# Looking through crystals of the NiAs type for a given Fermi velocity

Among 10 crystals of the NiAs type, which one has a Fermi velocity of 4.902 ×10⁵ m/s to within 0.300 ×10⁵ m/s? We calculate the Fermi velocity with revPBE in FLEUR, taking one candidate at a time. The geometries entering these calculations come from an earlier relaxation with PBE. For every candidate we already know the mean atomic mass, as given in the following table.

```
candidate	mean atomic mass (u)
InP	73
TaP	106
SiGe	50
TaN	97
LiAg	57
GeSn	96
MnSb	88
CaSi	34
NbN	53
TaC	96
```

Among crystals of the NiAs type, a higher mean atomic mass mostly goes with a lower Fermi velocity, as earlier results show. This tells us which candidates to try first. For GeSn, the first candidate, the calculation yields 9.780 ×10⁵ m/s. Too high. Following the rule of thumb, we move to a higher mean atomic mass and calculate TaP (106 u), which gives 3.675 ×10⁵ m/s. Drawing a straight line through the last two results, we expect the target near a mean atomic mass of 104 u. The closest remaining candidate is TaN (97 u), which yields 4.788 ×10⁵ m/s. This time the target is met. TaN gives 4.788 ×10⁵ m/s, found after three runs.